Goal: find which of 14 phosphorus-doped crystals has a substitution energy of 1.585 eV, within 0.300 eV. We calculate the substitution energy one candidate at a time with r2SCAN+D4 in the unnamed plane-wave code. Each candidate's change in volume per atom is known from previous calculations and listed below.

| candidate | crystal structure | defect | change in volume (%) |
|---|---|---|---|
| BaAl2Se2S2 | Cccm | P-doped, cell of 28 atoms | 0.390 |
| Ca3SiO | Imma | P-doped, cell of 30 atoms | 7.077 |
| Ga3InSe3S | P3m1 | P-doped, cell of 32 atoms | -1.446 |
| Ca2Ga2O5 | Ima2 | P-doped, cell of 36 atoms | 6.267 |
| In2SeS2 | I4_1md | P-doped, cell of 40 atoms | 0.804 |
| Bi2Te2S | R-3m | P-doped, cell of 35 atoms | -2.190 |
| Zn2In2S5 | R3m | P-doped, cell of 36 atoms | 0.267 |
| ZnO | rock salt | P-doped, cell of 54 atoms | 2.718 |
| AlAgO2 | R-3m | P-doped, cell of 52 atoms | 2.907 |
| MgO | rock salt | P-doped, cell of 32 atoms | 7.275 |
| InN | wurtzite | P-doped, cell of 48 atoms | -1.559 |
| LiC2O2 | C2/m | P-doped, cell of 50 atoms | 3.339 |
| Sr2Ca2BiSbO | I4mm | P-doped, cell of 35 atoms | -1.910 |
| Zn3N2 | Ia-3 | P-doped, cell of 40 atoms | 3.378 |

For phosphorus-doped crystals, past results show change in volume per atom and substitution energy mostly rising together: a larger change in volume per atom, a higher substitution energy. That steers the search. Starting with P-doped ZnO: 6.171 eV. Too high, so we chose P-doped Sr2Ca2BiSbO, with a smaller change in volume per atom of -1.910 %. It gives -0.320 eV. From a straight line through the last two results, we'd want a change in volume per atom near -0.552 %. P-doped Zn2In2S5 comes nearest (0.267 %) and gives 2.344 eV. The last result is above the target, so the search moves to a smaller change in volume per atom. P-doped Ga3InSe3S, with -1.446 %, gives 1.591 eV. That matches 1.585 eV within the tolerance, so this is our crystal.